# A target band gap sought across crystals of space group P-3m1 that contain chlorine

This entry documents a search among 9 crystals of space group P-3m1 that contain chlorine for a band gap of 3.188 eV (tolerance 0.100 eV), evaluating candidates individually with r2SCAN in VASP. The volume per atom of each candidate is known from earlier calculations and is listed below.

```
candidate   volume per atom (Å³)
KAgCl2                     25.55
NaAgCl2                    21.54
Rb2ZnCoCl6                 25.43
RbAgCl2                    27.38
CsAgCl2                    29.60
Rb2ZnNiCl6                 25.28
Rb2ZnCuCl6                 25.23
Sc3C2Cl                    15.10
KTlCl2                     32.13
```

For crystals of space group P-3m1 that contain chlorine, earlier results indicate that volume per atom and band gap mostly rise together. Candidates with a larger volume per atom are therefore expected to have a larger band gap.

The first candidate is KTlCl2, with a band gap of 4.183 eV. As the result exceeds the target, the next candidate should have a smaller volume per atom. RbAgCl2, with 27.38 Å³, yields 3.075 eV. A straight line through the last two results puts the target at a volume per atom of about 27.86 Å³. Of the remaining candidates, CsAgCl2 comes nearest (29.60 Å³) and gives 3.137 eV. The result is close enough to 3.188 eV, so this is the crystal that was looked for. The search took three runs.